The biaxial strain in the (0001) plane at which the density of In2TeC (R3m) reaches 6.37 g/cm³, within 0.02 g/cm³, is sought by calculations with PET-MAD-S 1.6 in UPET. No settings other than -2, -1, 0, +1 and +2 % were considered in the runs.

At 0 %, the first run yields 6.17 g/cm³. The result is too low, and stretching a crystal usually lowers its density. The next setting is therefore -1 %, for which 6.27 g/cm³ is obtained. Linear estimation from the last two results gives about -2.0 %. At -2 %, the nearest setting available, 6.36 g/cm³ is obtained. This result lies within the tolerance, so no further runs are made.

The table below gives every run in the order performed.

```
strain (%)  density (g/cm³)
0                      6.17
-1                     6.27
-2                     6.36
```